Among 9 films with (11-20) faces that contain arsenic, the aim is to find one with an electron affinity of 4.026 eV, within 0.030 eV, calculating one candidate at a time with r2SCAN+rVV10 in VASP. The crystal structures had been relaxed beforehand with r2SCAN.

From earlier calculations, the band gap is available for every candidate. These values appear in the table that follows.

| candidate | crystal structure | film | band gap (eV) |
|---|---|---|---|
| Ga2SbAs(11-20) | P3m1 | 8.3 Å | 1.301 |
| AlGa2As3(11-20) | P3m1 | 10.0 Å | 1.061 |
| Al2SbAs(11-20) | R3m | 6.3 Å | 0.368 |
| GaInAsN(11-20) | P3m1 | 7.5 Å | 0.808 |
| Al3SbAs2(11-20) | P3m1 | 10.3 Å | 0.874 |
| In2AsP(11-20) | P3m1 | 6.3 Å | 1.398 |
| AlInAs2(11-20) | R3m | 8.4 Å | 1.528 |
| Ga2AsN(11-20) | R3m | 7.2 Å | 0.781 |
| GaAlAs2(11-20) | R3m | 4.0 Å | 2.063 |

The choice of the next candidate draws on earlier results for films with (11-20) faces that contain arsenic: there, a larger band gap mostly accompanies a smaller electron affinity.

The first candidate is Ga2AsN(11-20), with an electron affinity of 4.397 eV.

Since the value is too high, a crystal with a larger band gap is chosen next. This is Ga2SbAs(11-20), with 1.301 eV, and it gives 3.878 eV.

Drawing a straight line through the last two results places the target near a band gap of 1.153 eV. The closest remaining candidate is AlGa2As3(11-20), with 1.061 eV, which yields 4.274 eV.

Taken together, the three runs narrow the expected band gap of the wanted crystal to the range between 1.061 eV and 1.301 eV, with 4.026 eV as the aim. None of the candidates not yet tried lies in that range, so the search stops here. The closest value obtained was 3.878 eV, for Ga2SbAs(11-20).